For TiNiSi (Pnma), the pressure is sought at which the lattice parameter a equals 6.135 Å within 0.008 Å. All runs use PBE in VASP. The data cover the settings 0, 3, 6 and 9 GPa and no others.

At 0 GPa, the starting point, the result is 6.159 Å. Given that pressure usually shortens the lattice parameters, and that the present result is too high, the search continues with 6 GPa. The value there is 6.087 Å. On a straight line through the previous two results the target falls at about 2.0 GPa. Running at 3 GPa, the nearest setting, gives 6.121 Å. The target of 6.135 Å lies between the results for the neighbouring settings 0 GPa and 3 GPa, but neither result is within the tolerance. The closest is 3 GPa, with 6.121 Å. A straight line between the two results reaches the target at about 1.9 GPa.